Calculations with r2SCAN in the unnamed plane-wave code were used to find the strain along [001] under uniaxial stress at which the transverse strain of InSb (Pmna) came to 0.86 %, to within 0.09 %. Runs were available for -3, -1.5, +1.5 and +3 %, and only for these.

Starting at +1.5 %, the calculation returned -0.32 %.
The result up to this point was too low, and a crystal that is stretched in one direction usually shrinks across it. The search accordingly moved to -1.5 %, where the value was 0.50 %.
Taking a straight line through the previous two runs, the target lay at about -2.8 %. -3 % was the nearest setting available and gave 0.87 %.
With this the target of 0.86 % was met within the tolerance, and the search stopped.